The band gap of ZrO2 (P2_1/c) is to reach 4.040 eV within 0.020 eV. The biaxial strain in the (001) plane needed is found by calculations with r2SCAN in VASP. Crystal structures relaxed with PBEsol before these calculations. Only the settings -3, -1.5, 0, +1.5 and +3 % are available for runs.

The first run, at 0 %, gives 4.140 eV. The value is too high, and the direction is not yet known. A second run at -1.5 % gives 4.215 eV. By a straight line through the last two runs, the target lies at about +2.0 %. Run at +1.5 %, the nearest available: 4.089 eV. A straight line through the last two runs reaches the target at about +2.7 %. The nearest available setting, +3 %, gives 4.029 eV. The search is complete after four runs, as this result lies within tolerance.